Calculations with SevenNet-l3i5 in SevenNet 0.13.0 are made for one candidate at a time, to find which of 10 crystals that contain bismuth has a transverse speed of sound of 2.484 km/s within 0.070 km/s. Values of the mean nearest-neighbour distance, obtained in earlier calculations, are given for each candidate in the following table.

```
candidate   structure  mean nearest-neighbour distance (Å)
NaTi2BiO6      P4/mmm                                 2.10
NaNb2BiO6       Fm-3m                                 2.20
GaBiO3       P6_3/mmc                                 2.04
Cd2BiSbO6          R3                                 2.12
AlCdBiTe          R3m                                 2.77
SrMg2Bi2        P-3m1                                 3.08
KSn2BiO6         Amm2                                 2.15
Al3BiO6            Cm                                 1.87
ThBiSe         P4/nmm                                 3.04
LiHfTiBiO6         R3                                 2.02
```

The choice is guided by earlier results for crystals that contain bismuth, in which those with a larger mean nearest-neighbour distance mostly have a lower transverse speed of sound.

A transverse speed of sound of 2.392 km/s is obtained for the first candidate, GaBiO3. The value lies below the target. The next candidate, LiHfTiBiO6, has a smaller mean nearest-neighbour distance (2.02 Å) and yields 2.514 km/s. This crystal is therefore the one sought, and the search is ended.